# Density of states near the Fermi level search among crystals that contain tantalum

The density of states near the Fermi level of 11 crystals that contain tantalum is calculated one by one with AM05 (VASP 6.6.1) until one reaches 0.19 states/eV per atom within 0.02 states/eV per atom. Geometry from a prior relaxation with r2SCAN.

Mean atomic mass of each candidate, already known:

```
candidate,structure,mean atomic mass (u)
Ta2Ge2SnC,I-4m2,106.31
Ta2SiGe3,C2,101.31
TaNb,Cmmm,136.93
TaWMo2P4,Pmm2,85.07
TaWMo2N4,Pmm2,76.59
ScTaCd2O6,P4/mmm,54.67
TaAl2W3Mo2,C2,122.29
KSrTaNbO6,F-43m,49.66
ZrTiTa2Si4,Pmm2,76.67
TiTaW6,Pmmm,166.48
Ca2TaBiO6,P4/mmm,56.61
```

Earlier results for crystals that contain tantalum show that a higher mean atomic mass mostly goes with a higher density of states near the Fermi level. This guides the choice of candidates here.

1. TaWMo2N4 first. Result 0.47 states/eV per atom.
2. Above target, so lower mean atomic mass next: KSrTaNbO6, mean atomic mass 49.66 u, gives 0.17 states/eV per atom.

This is the crystal sought. Search closed.